The aim here is to find the biaxial strain in the (001) plane at which AlGa6SbAs6 (Cm) has a mean nearest-neighbour distance of 2.466 Å, within 0.001 Å. The calculations use PBEsol in GPAW 26.7.0. The available runs cover -1.6, -0.8, 0, +0.8 and +1.6 %, and nothing in between or beyond.

A first calculation at 0 % comes out at 2.473 Å. The value so far is too high. Since stretching a crystal usually moves its atoms apart, the next setting to try is -1.6 %, which gives 2.457 Å. Going by a straight line through the last two runs, the target should be at about -0.70 %. Running at the nearest setting, -0.8 %, gives 2.466 Å. That is within the tolerance, so the search stops here.